Which of 17 films that contain yttrium has an electron affinity of 3.25 eV, within 0.10 eV? The electron affinity is calculated with PBE in SIESTA 5.4.2, one candidate at a time. Earlier calculations give the following band gap for each of the candidates.

\begin{tabular}{lrrr}
\hline
candidate & crystal structure & film & band gap (eV) \\
\hline
YSc2GaIn2N6(110) & – & 10 Å, Ga at the surface & 0.44 \\
YTaO4(001) & P2\_1/c & 3.8 Å & 3.90 \\
Y2ScNbO7(010) & Cm & 9.6 Å & 3.72 \\
YScO3(11-20) & P3m1 & 3.5 Å & 3.35 \\
YInP2(11-20) & R-3m & 4.0 Å & 1.11 \\
Y2ScGaN4(11-20) & – & 8 Å, Ga at the surface & 1.33 \\
LuYV2O8(100) & I-4m2 & 7.1 Å & 2.99 \\
YAlO3(11-20) & R-3c & 5.3 Å & 4.06 \\
YScN2(110) & P4/mmm & 4.7 Å & 0.38 \\
Y2Se2S(11-20) & P-6m2 & 6.6 Å & 0.23 \\
YSc5N6(100) & C2/m & 9.7 Å & 0.41 \\
YTaPb2O6(010) & Amm2 & 12.4 Å & 2.50 \\
YScIn2N4(010) & C2/m & 6.7 Å & 0.31 \\
Y2ScAlN4(11-20) & R3m & 8.2 Å & 0.62 \\
YF3(10-10) & P-3m1 & 6.8 Å & 7.16 \\
Y2O3(0001) & R-3c & 7.6 Å & 3.07 \\
LaYO3(11-20) & P3m1 & 5.7 Å & 2.97 \\
\hline
\end{tabular}

Since earlier results for films that contain yttrium show that those with a larger band gap mostly have a smaller electron affinity, the band gap of each candidate offered a guide to where its electron affinity would lie. LaYO3(11-20) is calculated first. Its electron affinity is 0.61 eV. The result lies below the target. The next candidate therefore has a smaller band gap: Y2Se2S(11-20), at 0.23 eV, which gives 3.18 eV. This is the crystal sought, since its result meets the target of 3.25 eV.